Which of 10 crystals of four elements has a volume per atom of 24.660 Å³, within 0.500 Å³? We calculate the volume per atom candidate by candidate with LDA in GPAW 26.7.0. We start from the mean atomic mass, which is known for all candidates:

| candidate | mean atomic mass (u) |
|---|---|
| AlGaIn2S6 (P-6m2) | 51.87 |
| Si2Ge3Pb2C (Cmm2) | 87.56 |
| SrNbSeO2 (P4/mmm) | 58.30 |
| Ba2HfNbO6 (P4/mmm) | 64.21 |
| GePbTeSe (R3m) | 121.60 |
| SrTaSeO2 (P4/mmm) | 75.91 |
| YInAg2Te4 (P222_1) | 116.23 |
| SrAlGeH (P3m1) | 47.06 |
| WMoSe2S2 (P3m1) | 83.64 |
| Li4Zn4PN3 (P-43m) | 30.19 |

Earlier results for crystals of four elements show that those with a higher mean atomic mass mostly have a larger volume per atom. This guides the choice of the next candidate.

1. Candidate one is YInAg2Te4, which yields 32.830 Å³.
2. The result lies above the target. We move to a lower mean atomic mass and choose SrTaSeO2 (75.91 u), which yields 16.516 Å³.
3. Drawing a straight line through the last two results, we expect the target at a mean atomic mass of about 96.04 u. The nearest candidate left is Si2Ge3Pb2C (87.56 u), which yields 21.900 Å³.

After three runs, we stop the search. Judging from the results and the rule that guides the search, the wanted crystal has a mean atomic mass between 87.56 u and 116.23 u. No remaining candidate has a mean atomic mass in this interval. Of the computed crystals, Si2Ge3Pb2C comes closest, with 21.900 Å³.